Goal: a longitudinal speed of sound of 6.3 km/s, within 0.1 km/s, among 13 crystals that contain tantalum. Candidates are calculated singly with PET-OMat-S in UPET. For all candidates, the mean atomic mass is known in advance:

```
candidate     structure  mean atomic mass (u)
Ta2CrC2            R-3m                  87.6
TaNbMoP3           P3m1                  77.1
TaInPt     half-Heusler                 163.6
TaNbV2CN3          P4mm                  53.7
Ta3NbP4              C2                  95.0
Ta8Si7C           Fm-3m                 103.5
TiTa2C2            R-3m                  86.8
TaPd3        Cu3Au type                 125.1
TiTaAl9Mo          Fmm2                  47.3
TaNbCr2C2          P3m1                  67.0
HfTaNbN3           P3m1                  82.4
TiTa2NbO8          Cmmm                  52.6
TiTa5C3N3          Imm2                  85.9
```

The choice of candidate rests on a trend from earlier results for crystals that contain tantalum. Those with a higher mean atomic mass mostly show a lower longitudinal speed of sound.

The first candidate is HfTaNbN3, with a longitudinal speed of sound of 5.7 km/s. The value falls short of the target. A crystal with a lower mean atomic mass is next, TaNbCr2C2 with 67.0 u, and it gives 6.2 km/s. With 6.2 km/s, TaNbCr2C2 meets the target after two runs.